Target mean nearest-neighbour distance of ScGaIn2O6 (R3) and the corresponding strain along [11-20] under uniaxial stress

The question is at which strain along [11-20] under uniaxial stress the mean nearest-neighbour distance of ScGaIn2O6 (R3) comes to 2.0036 Å, within 0.0005 Å. It was answered by calculations with LDA using VASP. Results can be obtained at -2.4, -1.6, -0.8 and 0 %, and at no other settings.

The first run, at 0 %, gave 2.0143 Å. Because stretching a crystal usually moves its atoms apart, a value that is too high indicates on which side the next setting should lie. Accordingly, −0.8 % was tried, with a result of 2.0104 Å.

A linear estimate from the last two runs places the target near −2.19 %. The run was made at −2.4 %, the closest setting available, and gave 2.0034 Å. With this, the target was reached to within the tolerance after three runs in total.

A complete list of the runs, arranged in order of execution, is given in the following table.

| strain (%) | mean nearest-neighbour distance (Å) |
|---|---|
| 0 | 2.0143 |
| −0.8 | 2.0104 |
| −2.4 | 2.0034 |